The task for AlBAs2 (P-4m2) is to find the pressure that brings its volume per atom to 18.10 Å³, within 0.05 Å³, using PBE calculations in ABINIT. Runs can be done at 0, 2, 4 and 6 GPa only.

At 0 GPa, the first calculation returns 18.50 Å³. With the value too high and the fact that pressure lowers the volume per atom, 2 GPa is the next setting to run. It yields 18.10 Å³. This meets the tolerance. Search finished.